### Finding a match in minimum direct gap among crystals that contain magnesium

I wanted one of 14 crystals that contain magnesium with a minimum direct gap of 6.367 eV, within 0.200 eV. The candidates were calculated one by one with rSCAN in VASP 6.6.1. These are the volume per atom values from earlier calculations, one per candidate:

\begin{tabular}{lr}
\hline
candidate & volume per atom (Å³) \\
\hline
MgCO3 (R-3c) & 9.2 \\
MgZnSeS (P3m1) & 22.7 \\
Mg3ZnO4 (Pmmm) & 9.3 \\
MgAl2C2 (P-3m1) & 11.3 \\
MgHgTeSe (R3m) & 31.0 \\
MgO (zinc blende) & 11.8 \\
MgZnTe2O8 (P2) & 11.0 \\
MgTe (wurtzite) & 33.8 \\
MgZnO2 (P3m1) & 11.8 \\
Mg2In2CdSiO8 (Cm) & 11.9 \\
Mg2ZrSnO6 (Fm-3m) & 13.1 \\
MgSiO3 (R3c) & 8.3 \\
MgTe (zinc blende) & 33.7 \\
MgCd2Te2S (I-4m2) & 31.2 \\
\hline
\end{tabular}

For crystals that contain magnesium, earlier results suggest that those with a larger volume per atom mostly have a smaller minimum direct gap. That helps narrow down which candidate to try.

1. First up: MgAl2C2, with a minimum direct gap of 3.393 eV.
2. The value falls short, so the search moves to a smaller volume per atom. MgSiO3, with 8.3 Å³, comes out at 6.518 eV.

It's within the tolerance, so this is the one. Total: two runs.